AlGaO3 (R-3): which pressure gives a minimum direct gap of 4.40 eV, to within 0.01 eV? Calculations with PBEsol in VASP 6.6.1 should answer this. Possible settings for the runs: 0, 1.5, 3 and 4.5 GPa only.

Starting at 0 GPa gives 4.19 eV.
A value below the target at the end of the range leaves only one direction open. The run with 3 GPa comes next and gives 4.32 eV.
Drawing a straight line through the last two points puts the target near 4.8 GPa. The closest setting on offer is 4.5 GPa. Result: 4.39 eV.
This is close enough to 4.40 eV, so the search ends here, after three runs.